**Tuning Re (hcp) to a target change in volume per atom by way of the pressure**

The question is at which pressure the change in volume per atom of Re (hcp) comes to -1.812 %, within 0.090 %. It is settled by PET-OMAD-S calculations run in UPET. We can run at 2, 4, 6 and 8 GPa, nothing in between.

The first run, at 8 GPa, gives -2.386 %.

The first run used an extreme setting and gave a value that is too low, so only settings on one side remain. Next is 6 GPa, which gives -1.800 %. The search ends with this run, as the result lies within the tolerance.